Which thickness of a film with (110) faces gives AlSb (zinc blende) the ionisation energy we want?

Using PBE in CP2K 2026.2, I look for the thickness of a film with (110) faces at which the ionisation energy of AlSb (zinc blende) equals 4.841 eV, within 0.002 eV. I can only run the calculations at 6.6, 11, 15.4 and 19.8 Å, so the answer must be picked from these settings.

My first run, at 11 Å, gives 4.868 eV. I am above the target and do not yet know in which direction to go. At 6.6 Å I get 4.952 eV. I went in the wrong direction. The next run is at 15.4 Å, on the other side, and it yields 4.846 eV. Still not far enough, although the direction is right. The run at 19.8 Å gives 4.840 eV. That is within the tolerance, which ends the search.